**Volume per atom of InAgO2 (R-3m) as a function of pressure**

We want the pressure at which InAgO2 (R-3m) has a volume per atom of 13.116 Å³, with a tolerance of 0.070 Å³. Each run is a PBEsol calculation in Quantum ESPRESSO 7.5. Only the following settings can be used in a run: 0, 4, 8 and 16 GPa.

We start at 0 GPa. The result is 14.573 Å³. At this point the result is too high. It is known that pressure lowers the volume per atom. Applying this, the next setting is 8 GPa, and the run gives 13.738 Å³.

The linear estimate from the last two runs is about 14.0 GPa. At 16 GPa, the nearest available setting, the result is 13.092 Å³. This lies within the tolerance around the target, and the search is complete after three runs.